Which uniaxial strain along x brings the pressure of Hf (hcp) to 2.6 GPa, within 0.3 GPa? The answer is sought with LDA in the unnamed plane-wave code. Calculations are available only at the following settings: -3, -2, -1.5, -1, -0.5, +0.5, +1, +1.5, +2, +2.5 and +3 %.

Starting at −1.5 %, the run gives 1.8 GPa. The value so far is too low. Since stretching a crystal lowers the pressure in it, the next run moves to −2 %, which gives 2.5 GPa. That falls within the tolerance, which ends the search. It took two runs in total.